Which of 9 crystals of space group C2 has an effective electron mass of 1.648 mₑ, within 0.050 mₑ? We answer this one candidate at a time. Each calculation uses PBEsol in VASP 6.6.1. The minimum direct gap of every candidate is known from earlier calculations. It is shown below.

| candidate | minimum direct gap (eV) |
|---|---|
| Si2Ge3SnN8 | 2.1 |
| Li2TaNbO6 | 3.8 |
| MgGa2Se2S2 | 2.2 |
| AlGaCu2Se2S2 | 0.9 |
| MgAl2Se2S2 | 2.9 |
| NaCuH2S2 | 2.7 |
| LuYTa2O8 | 4.0 |
| MgIn2Se2S2 | 1.5 |
| Al2In5N7 | 0.5 |

Earlier results for crystals of space group C2 show a pattern. Those with a larger minimum direct gap mostly have a larger effective electron mass. This guides the choice.

The first calculation is for Al2In5N7. It yields 0.078 mₑ. The value is too low. We choose Li2TaNbO6, whose minimum direct gap is larger, at 3.8 eV. It returns 1.668 mₑ. This crystal is the one we were looking for. The search ends.